## Finding the pressure that gives Pd (fcc) a chosen density of states near the Fermi level

For Pd (fcc), the density of states near the Fermi level depends on the pressure. We look for the setting that gives 2.11 states/eV per atom, within 0.01 states/eV per atom, using PBEsol in GPAW 26.7.0. The choice is restricted. Runs are possible at 0, 2.5, 5 and 7.5 GPa, and not at values in between.

At 7.5 GPa, the starting point, the value comes out as 2.06 states/eV per atom. The opening run, at one extreme of the settings, fell short of the target. Because of this, only settings on one side are left. We try 5 GPa next and obtain 2.08 states/eV per atom. The last step went the right way but not far enough. The next run goes further, to 2.5 GPa, and gives 2.11 states/eV per atom. This is within the tolerance of the target, so the search ends after three runs.